Goal: find the biaxial strain in the (001) plane at which the volume per atom of Cs4Br3Cl (Cmmm) reaches 40.95 Å³, within 0.05 Å³. Calculations with PBE in Quantum ESPRESSO are used to answer this. We can run at -1.5, -1, -0.5 and 0 %, with nothing in between.

The search starts at -1.5 %, which gives 39.95 Å³. With the value too low and the fact that stretching a crystal usually gives it more volume, -0.5 % is the next setting to run. It yields 40.60 Å³.

Drawing a straight line through the two latest results puts the target at about +0.04 %, so 0 % is used as the nearest available setting. Result: 40.93 Å³. This meets the tolerance. Search finished.